# SrHgO2 (R-3m): adjusting biaxial strain in the (0001) plane to obtain a required bulk modulus

The bulk modulus of SrHgO2 (R-3m) is to be brought to 62.40 GPa, within 0.50 GPa, by adjusting the biaxial strain in the (0001) plane. All runs use PBEsol in Quantum ESPRESSO. The admissible settings are limited to -1.5, -0.75, 0, +0.75 and +1.5 %.

At +0.75 %, the initial calculation yields 59.78 GPa. This is too low. As a single run does not show which direction to take, a second run is made at -0.75 %. It gives 65.03 GPa. A linear estimate from the last two results places the target near 0.00 %. At 0 %, the closest setting available, the value is 62.39 GPa. The value is sufficiently close to the target of 62.40 GPa, and the search is complete after three runs.